Which of these 13 crystals with the cubic Laves structure has a phonon-limited resistivity at 300 K of 26.9 μΩ cm, within 1.0 μΩ cm? The phonon-limited resistivity at 300 K is calculated with r2SCAN in the unnamed plane-wave code, one candidate at a time.

Here are the candidates together with their Drude plasma energy, as found in earlier calculations.

```
candidate  Drude plasma energy (eV)
YAl2                           3.70
TaBe2                          3.47
SrPt2                          4.50
YIr2                           2.55
Cu2Ag                          6.98
LiPt2                          5.74
NaAu2                          5.79
Cu2Pt                          6.46
MgCu2                          7.71
ZrW2                           4.57
LuAl2                          4.31
LaPt2                          3.12
TaNb2                          4.29
```

For crystals with the cubic Laves structure, earlier results point to a simple pattern: the Drude plasma energy and the phonon-limited resistivity at 300 K tend to move in opposite directions. A higher Drude plasma energy mostly means a lower phonon-limited resistivity at 300 K, and the choice follows from that.

A first calculation for MgCu2 yields a phonon-limited resistivity at 300 K of 4.7 μΩ cm.

Too low. Moving to a lower Drude plasma energy, the next choice is NaAu2 (5.79 eV), which yields 11.0 μΩ cm.

That is too low, so the next candidate has a lower Drude plasma energy: SrPt2, with 4.50 eV. It gives 27.0 μΩ cm.

That is close enough to 26.9 μΩ cm, which makes this the crystal the search was after.